## A target formation energy among crystals that contain titanium

This search covers 13 crystals that contain titanium. The goal is a formation energy of -0.54 eV/atom, within 0.10 eV/atom. Each candidate is calculated in turn with PBEsol in VASP. For every candidate, the mean atomic mass is already available. The list follows.

| candidate | mean atomic mass (u) |
|---|---|
| TiAg4Se2S2 (Fmm2) | 77.9 |
| Ti2Al4W3 (C222) | 83.9 |
| Ti3Ta2Al11 (P4mm) | 50.1 |
| TiRu2MoN4 (P3m1) | 50.2 |
| TiTaCu2 (Pmmm) | 89.0 |
| TiCuRu2 (P4/mmm) | 78.4 |
| Ti3Si3N8 (Pm) | 24.3 |
| Ti4PdPt3Si4 (P-43m) | 83.0 |
| BaZrTi2O7 (Imma) | 39.7 |
| TiPd (CsCl type) | 77.1 |
| TiCuIrW (P4mm) | 121.9 |
| Ba2SrHfTi2O9 (Cmmm) | 52.0 |
| Ti2NbAl9 (C2/m) | 36.0 |

For crystals that contain titanium, earlier data link mean atomic mass and formation energy. A higher mean atomic mass mostly comes with a higher formation energy. The search follows this link.

The first crystal tried is TiTaCu2, with a formation energy of 0.03 eV/atom. This lies above the target. Next is TiPd, whose mean atomic mass is lower, at 77.1 u. Its result is -0.48 eV/atom. This crystal reaches -0.54 eV/atom within the tolerance. The search stops here.